# Matching a target formation energy within a set of crystals of space group P31m that contain arsenic

Which of 11 crystals of space group P31m that contain arsenic has a formation energy of -0.6268 eV/atom (tolerance 0.0100 eV/atom)? Candidates are evaluated sequentially with r2SCAN in the unnamed code. Previously calculated mean nearest-neighbour distances for all candidates are as follows.

| candidate | mean nearest-neighbour distance (Å) |
|---|---|
| Zn6As3BrCl2 | 2.4174 |
| Ga5InAs3P3 | 2.4099 |
| AlGa2In3As6 | 2.5051 |
| Al6Sb3AsP2 | 2.4700 |
| Al6AsN5 | 1.9372 |
| In6Sb3AsP2 | 2.6490 |
| In6SbAs3P2 | 2.6141 |
| Ga6Sb3AsP2 | 2.4572 |
| Al3Ga2InAs6 | 2.4691 |
| Al3In3SbAs3P2 | 2.4979 |
| Ga6AsN5 | 1.9926 |

Previous results for crystals of space group P31m that contain arsenic establish a tendency for the formation energy to be higher where the mean nearest-neighbour distance is larger. The search makes use of this. The first calculation, for Al6AsN5, yields -1.2869 eV/atom. The result is too low. Next is a crystal with a larger mean nearest-neighbour distance: Al6Sb3AsP2, with 2.4700 Å. It gives -0.4086 eV/atom. Linear estimate: mean nearest-neighbour distance of about 2.3376 Å. Among the remaining candidates, Ga5InAs3P3 (2.4099 Å) is nearest and yields -0.4389 eV/atom. Assuming a straight line through the last two results, the target lies at a mean nearest-neighbour distance of about 2.0372 Å. Ga6AsN5 (1.9926 Å) is closest and yields -0.4613 eV/atom. The search concludes with a negative result. From the values obtained and the guiding rule, the mean nearest-neighbour distance of the sought crystal is bounded by 1.9372 Å and 1.9926 Å. No untried candidate falls between these bounds. The closest result, -0.4613 eV/atom, was obtained for Ga6AsN5, after four runs in total.